Volume per atom of TaVN2 (P-6m2) as a function of biaxial strain in the (0001) plane

The aim was to find the biaxial strain in the (0001) plane at which the volume per atom of TaVN2 (P-6m2) reached 9.739 Å³, within 0.030 Å³. This was answered with PBEsol calculations in Quantum ESPRESSO. No runs were possible between or beyond the listed settings, which were -2, -1, 0, +1 and +2 %.

A first run at 0 % gave 9.569 Å³. Because stretching a crystal usually gives it more volume and the value so far was too low, the setting +1 % was tried next. It gave 9.729 Å³. This was within the tolerance, and the search ended after two runs.